# Tuning the lattice parameter a of BaHfTi2O7 (Imma) through the pressure

This page records a search for the pressure that gives BaHfTi2O7 (Imma) a lattice parameter a of 6.83 Å, within 0.01 Å. All runs were made with PBEsol in the unnamed plane-wave code. No settings other than 0, 4, 8, 12 and 16 GPa are accessible for the runs.

The search is started at 0 GPa, where 6.88 Å results. Because pressure usually shortens the lattice parameters, a value that is too high indicates on which side the next setting should lie. The setting 8 GPa was taken and yielded 6.79 Å. The last two runs are joined by a straight line, which meets the target at about 4.4 GPa. The nearest setting, 4 GPa, gives 6.83 Å. This result is accepted, as it falls within the tolerance of the target. The search required three runs.